## Electron affinity of MgCdCl4 (single layer) as a function of strain along the line at right angles to a shortest lattice vector under uniaxial stress

Calculations with PBEsol, carried out in Quantum ESPRESSO 7.5, are used to find the strain along the line at right angles to a shortest lattice vector under uniaxial stress that brings the electron affinity of MgCdCl4 (single layer) to 3.610 eV, within 0.005 eV. The data cover the settings -2, -1, 0, +1 and +2 % and no others.

Starting at 0 % yields 3.590 eV.

Since one run cannot show the direction, a second is made at +1 % after this low value. It returns 3.613 eV.

With that, the result lies within the tolerance, and the search stops after two runs.

By interpolation, the setting for exactly 3.610 eV is about +0.87 %.